Zn2SeS (P-4m2): the volume per atom as a function of the biaxial strain in the (110) plane

The task is to determine the biaxial strain in the (110) plane that brings the volume per atom of Zn2SeS (P-4m2) to 21.56 Å³ ± 0.03 Å³, by calculations with PET-OMat-S in UPET 0.3.1. Calculations are available only at -1.5, -0.75, 0, +0.75 and +1.5 %.

At 0 %, the starting point, the result is 21.87 Å³. The current result is too high, and stretching a crystal usually gives it more volume. This points to -1.5 % as the next setting. The run there gives 21.57 Å³. With the target at 21.56 Å³, the result falls within the tolerance. The search therefore stops.